### Screening films with (11-20) faces for a given ionisation energy

Which of 8 films with (11-20) faces has an ionisation energy of 5.178 eV, within 0.060 eV? We answer this by calculating the ionisation energy of one candidate after another with PBEsol in GPAW 26.7.0.

Earlier calculations provide the band gap of each candidate, listed as follows.

```
candidate	crystal structure	film	band gap (eV)
Al3InN4(11-20)	P3m1	4.8 Å	1.14
HfZnO3(11-20)	R3c	10.6 Å	2.90
SrCd2Sb2(11-20)	P-3m1	7.1 Å	0.37
Ge2TeSe(11-20)	R3m	4.1 Å	0.52
GaInAs2(11-20)	R3m	4.2 Å	1.56
Cd2PCl(11-20)	–	9 Å, P at the surface	0.89
MgZnSe2(11-20)	R3m	8.2 Å	2.26
ZnCdSeS(11-20)	P3m1	4.0 Å	2.55
```

The choice of candidates follows a trend from earlier results for films with (11-20) faces: a larger band gap mostly comes with a higher ionisation energy.

We start with ZnCdSeS(11-20), which gives 6.105 eV.

The value is too high. We therefore turn to GaInAs2(11-20), whose band gap is smaller at 1.56 eV, and obtain 5.209 eV.

This crystal meets the target, and no further candidates are examined.